**A survey of crystals that contain magnesium in search of a wanted band gap**

Suppose we need a crystal with a band gap of 3.558 eV, within 0.100 eV, from a set of 12 crystals that contain magnesium. Calculations with WC in SIESTA are done for one candidate after another. The crystal structures had been relaxed beforehand with r2SCAN.

The following table gives the known mean atomic mass for every candidate.

| candidate | structure | mean atomic mass (u) |
|---|---|---|
| MgNi2Te3 | P6_322 | 87.42 |
| MgZnO2 | I4_1/amd | 30.42 |
| SrMg2Sb2 | P-3m1 | 75.95 |
| MgTiO3 | R-3 | 24.03 |
| MgCdSn2O6 | R3 | 47.01 |
| Mg4TeSe3 | P3m1 | 57.72 |
| K2MgC2O6 | R-3m | 20.23 |
| MgZnSn2As4 | Ama2 | 78.35 |
| MgZn2CdS4 | Amm2 | 49.46 |
| Mg3ZnTe4 | Cmmm | 81.09 |
| Mg2SnS3 | P-3m1 | 43.92 |
| MgTi2O5 | Cmcm | 25.00 |

In earlier results for crystals that contain magnesium, the mean atomic mass and the band gap mostly move in opposite directions, those with a higher mean atomic mass having a smaller band gap. We follow this trend in choosing.

For MgZnSn2As4, the first candidate, the result is 0.000 eV.

Being below the target, this points to a lower mean atomic mass, so we try K2MgC2O6 at 20.23 u. It yields 3.995 eV.

Joining the two most recent results by a straight line, the target should lie at a mean atomic mass of roughly 26.59 u. We therefore try MgTi2O5 (25.00 u) and obtain 2.796 eV.

The last two results, taken along a straight line, point to a mean atomic mass of about 21.97 u. Among those left, MgTiO3 with 24.03 u is nearest, and it gives 3.555 eV.

It matches the target of 3.558 eV, and the search stops with this crystal.